Searching among crystals of space group P4/mmm that contain sulfur for a crystal with a chosen linear thermal expansion coefficient at 300 K

Using UPET with PET-OMAD-S, the workflow calculates the linear thermal expansion coefficient at 300 K of 13 crystals of space group P4/mmm that contain sulfur one by one until it finds a value of 16.66 ×10⁻⁶/K, within 0.80 ×10⁻⁶/K.

The table below lists the bulk modulus of each candidate, as known from earlier calculations.

| candidate | bulk modulus (GPa) |
|---|---|
| Sc2SeS | 95.32 |
| BaCaS2 | 50.96 |
| Mg2SeS | 69.19 |
| Y2PS | 94.26 |
| RbCu4S3 | 48.60 |
| Sr2SeS | 48.72 |
| CaPbS2 | 56.55 |
| Y2SeS | 95.19 |
| Ba2TeS | 36.88 |
| LaPbS2 | 74.74 |
| LaYS2 | 95.62 |
| KCu4S3 | 50.03 |
| Sr2TeS | 45.23 |

Among crystals of space group P4/mmm that contain sulfur, earlier results show that those with a higher bulk modulus mostly have a smaller linear thermal expansion coefficient at 300 K. This guides the choice of the next candidate.

The first candidate is KCu4S3, whose linear thermal expansion coefficient at 300 K comes out as 28.20 ×10⁻⁶/K. This is too high, so the next candidate should have a higher bulk modulus. The choice is LaPbS2, whose bulk modulus is 74.74 GPa, and it gives 17.05 ×10⁻⁶/K. This crystal is therefore the one the search was looking for, and the search ends after two runs.